I search for the biaxial strain in the (0001) plane at which the mean nearest-neighbour distance of LiNO3 (R-3c) comes to 1.438 Å, accepting a deviation of 0.001 Å. Each run is a PBEsol calculation in VASP. Only the following settings can be computed: 0, +0.8, +1.6 and +2.4 %.

I start at +1.6 %, which gives 1.441 Å. With the value too high, I use the fact that stretching a crystal usually moves its atoms apart and pick +0.8 % next. This gives 1.438 Å. That is close enough to the target of 1.438 Å, and I stop.